The goal is a minimum optical phonon frequency of 35.61 cm⁻¹, with a tolerance of 3.00 cm⁻¹, among 11 crystals of space group R3m. We work through them one by one with PET-MAD-S 1.6 calculations in UPET. From earlier calculations, we already know the bulk modulus of each candidate:

<table>
<tr><th>candidate</th><th>bulk modulus (GPa)</th></tr>
<tr><td>AlInSbAs</td><td>52.2</td></tr>
<tr><td>Mg2AuN</td><td>88.8</td></tr>
<tr><td>Al3Cu3Ag</td><td>104.2</td></tr>
<tr><td>CdPb3Te2Se2</td><td>43.9</td></tr>
<tr><td>Mg2ZnHgTe4</td><td>38.5</td></tr>
<tr><td>Si6SnC7</td><td>196.6</td></tr>
<tr><td>Zr2Si3C5</td><td>166.4</td></tr>
<tr><td>BePbAs2</td><td>57.0</td></tr>
<tr><td>SiSn3Pb</td><td>42.6</td></tr>
<tr><td>AlInB2P4</td><td>97.5</td></tr>
<tr><td>MgSiAsP</td><td>56.8</td></tr>
</table>

For crystals of space group R3m, the bulk modulus and the minimum optical phonon frequency have mostly risen together in earlier results: a higher bulk modulus, a higher minimum optical phonon frequency. That tells us where to look next.

So we try AlInB2P4 first, and the minimum optical phonon frequency is 55.44 cm⁻¹. The value is above the target, so we move to CdPb3Te2Se2, with its lower bulk modulus of 43.9 GPa. It gives 34.49 cm⁻¹. That is within the tolerance, so this crystal is the one we were looking for, found after two runs.